Which of 15 crystals that contain carbon has a minimum direct gap of 3.4 eV, within 0.1 eV, is examined here with PBEsol in VASP, the minimum direct gap being calculated for one candidate at a time.

Values of the mean nearest-neighbour distance are available from earlier calculations for all candidates and are collected in the table below.

```json
[
  {"candidate": "LiC (I4_1/acd)", "mean nearest-neighbour distance (Å)": 1.72},
  {"candidate": "Mg2C (antifluorite)", "mean nearest-neighbour distance (Å)": 2.35},
  {"candidate": "NaCO2 (P2_1/c)", "mean nearest-neighbour distance (Å)": 1.53},
  {"candidate": "HfC (P3m1)", "mean nearest-neighbour distance (Å)": 2.15},
  {"candidate": "GeC5 (P3m1)", "mean nearest-neighbour distance (Å)": 1.59},
  {"candidate": "TaRuCN (R3m)", "mean nearest-neighbour distance (Å)": 2.06},
  {"candidate": "SnCO4 (C2)", "mean nearest-neighbour distance (Å)": 1.64},
  {"candidate": "Sc2CS (P3m1)", "mean nearest-neighbour distance (Å)": 2.19},
  {"candidate": "SiC7 (P3m1)", "mean nearest-neighbour distance (Å)": 1.57},
  {"candidate": "CaP2C (R-3m)", "mean nearest-neighbour distance (Å)": 1.96},
  {"candidate": "B2CS (R3m)", "mean nearest-neighbour distance (Å)": 1.69},
  {"candidate": "Li2As2C (I4/mmm)", "mean nearest-neighbour distance (Å)": 2.13},
  {"candidate": "CdSe3C (R-3c)", "mean nearest-neighbour distance (Å)": 2.04},
  {"candidate": "Si3PbC4 (Cm)", "mean nearest-neighbour distance (Å)": 1.93},
  {"candidate": "Hf2Si3C5 (P3m1)", "mean nearest-neighbour distance (Å)": 1.95}
]
```

Among crystals that contain carbon, a larger mean nearest-neighbour distance has been found in earlier results to go mostly with a smaller minimum direct gap, and the selection was guided accordingly.

For TaRuCN, the first crystal calculated, the minimum direct gap comes out as 0.4 eV. The result lies below the target. Accordingly, NaCO2, whose mean nearest-neighbour distance of 1.53 Å is smaller, is calculated next and gives 3.4 eV. The target of 3.4 eV is reached within the tolerance, and the search was completed after two runs with this crystal.